The search covers 15 crystals that contain cobalt. The goal is a mean nearest-neighbour distance of 2.48 Å within 0.01 Å, calculated for each candidate in turn with PBEsol in VASP. The mean atomic mass is known for all candidates and appears in the following table.

```
candidate  structure  mean atomic mass (u)
Co2Cu         I4/mmm                 60.47
Ta2CoRu       P4/mmm                130.48
CoNi2Mo         Pmmm                 68.07
CoNiRhRu          Pm                 80.40
ErMnCoSi2      I-4m2                 67.46
Al2CoCu       Pmc2_1                 44.11
Al2CoOs       P4/mmm                 75.78
Co3Ge2Se2       R-3m                 68.57
Co4Cu             Cm                 59.86
Co3NiSi8        R-3m                 38.35
K2CoAgF6       Fm-3m                 35.90
Co5Mo3           R32                 72.81
TaNbCo5Ru       Pmm2                 83.70
TaCo3         I4/mmm                 89.44
Co3Ni3Cu2      P-4m2                 60.00
```

Earlier results for crystals that contain cobalt show that a higher mean atomic mass mostly goes with a larger mean nearest-neighbour distance. We use this to choose the next candidate.

Co2Cu comes first, with a mean nearest-neighbour distance of 2.32 Å.

Too low, so you choose TaCo3, whose mean atomic mass is higher at 89.44 u. The calculation gives 2.55 Å.

Joining the last two results by a straight line, you expect the target at a mean atomic mass of about 80.62 u. You pick CoNiRhRu, at 80.40 u, and get 2.48 Å.

The value is close enough to 2.48 Å, so this crystal is the answer.